**Finding a crystal with a wanted Debye temperature among crystals of space group Pmmn**

Which of these 10 crystals of space group Pmmn reaches a Debye temperature of 370.0 K, to within 10.0 K? To find out, we run r2SCAN calculations in the unnamed code, one crystal after another. From earlier calculations, the volume per atom of every candidate is already known:

| candidate | volume per atom (Å³) |
|---|---|
| MgCo2O4 | 9.5 |
| CuIr | 13.2 |
| ScZrN2 | 11.7 |
| Ta2O5 | 13.8 |
| Gd4BiSbO4 | 20.5 |
| NiSi | 11.3 |
| VPdPt | 14.3 |
| HfTiN2 | 10.7 |
| InBi | 29.9 |
| Nb2O5 | 14.0 |

The search draws on a trend seen in earlier results for crystals of space group Pmmn: a larger volume per atom mostly comes with a lower Debye temperature.

1. First up is Ta2O5. The calculation gives a Debye temperature of 405.8 K.
2. That is too high, so we move to a crystal with a larger volume per atom: VPdPt, at 14.3 Å³. It gives 371.0 K.

This crystal meets the target within the tolerance. The search took two runs in total.